Which of 16 crystals of three elements has a formation energy of -1.32 eV/atom, to within 0.10 eV/atom? The formation energy is calculated for one candidate at a time, with PBE in SIESTA. From previous calculations we already know the mean nearest-neighbour distance of each candidate. These values are collected in the following table.

| candidate | structure | mean nearest-neighbour distance (Å) |
|---|---|---|
| HfMoO4 | Pc | 2.055 |
| WSiGe | I4mm | 2.658 |
| Ni2PdPt | Pmm2 | 2.600 |
| Al3As2P | I-4m2 | 2.451 |
| HfSiO4 | I4_1/amd | 1.727 |
| CuAgPt | P3m1 | 2.682 |
| Zn4CdO5 | Imm2 | 2.012 |
| Zr3HfO8 | Pmm2 | 2.080 |
| TaNb2N3 | P-6m2 | 2.235 |
| In7As2P5 | R3m | 2.612 |
| Ni2BiSb | P-6m2 | 2.606 |
| Na2BrF | Pmmn | 2.519 |
| NiPdGe2 | Pmc2_1 | 2.436 |
| AlInAs2 | P-4m2 | 2.549 |
| Li2LaGa | Heusler | 2.995 |
| In8Sb3As5 | Pm | 2.723 |

Among crystals of three elements, a larger mean nearest-neighbour distance has mostly gone with a higher formation energy in earlier results. This helps us decide which candidate to try.

First, Ni2PdPt is calculated, giving a formation energy of -0.01 eV/atom. To bring the value down, we pick a crystal with a smaller mean nearest-neighbour distance: TaNb2N3, at 2.235 Å. This gives -1.36 eV/atom. The target of -1.32 eV/atom is met within the tolerance, so this is the crystal we wanted.